A crystal with a set mean nearest-neighbour distance among crystals that contain titanium

The aim is to find, among 14 crystals that contain titanium, one with a mean nearest-neighbour distance of 2.021 Å, within 0.030 Å. Candidates are calculated one by one with AM05 in SIESTA.

Each candidate's mean atomic mass is known in advance and listed below.

| candidate | structure | mean atomic mass (u) |
|---|---|---|
| Sr2TiSnO6 | P4/mmm | 43.78 |
| Mg2TiSiO6 | Cm | 22.06 |
| TiSF2 | P4/mmm | 29.48 |
| TiCu | P4/nmm | 55.71 |
| BaSrZrTiO6 | Pm | 46.00 |
| TiNb3N2 | Imm2 | 59.10 |
| TiTa2NbO8 | C2/m | 52.56 |
| BaSrTi2O6 | Amm2 | 41.67 |
| BaTiO3 | Amm2 | 46.64 |
| Ti4SN4O | Cm | 29.56 |
| TiNb2Al | P4/mmm | 65.17 |
| Ti2Ni | antifluorite | 51.48 |
| TiAlW2 | P4/mmm | 110.63 |
| Ba2TiNbO6 | Fm-3m | 51.14 |

Among crystals that contain titanium, earlier results link a higher mean atomic mass to a larger mean nearest-neighbour distance in most cases. The search uses this.

1. The search starts with BaTiO3, which gives 2.067 Å.
2. Since the result lies above the target, BaSrTi2O6 comes next, with a lower mean atomic mass of 41.67 u. Its value is 2.080 Å.
3. The value of BaSrTi2O6 went the wrong way, so the mean atomic mass does not settle the result on its own. The search continues. Since the result lies above the target, TiSF2 comes next, with a lower mean atomic mass of 29.48 u. Its value is 2.040 Å.

With this result, the crystal sought is found after three runs.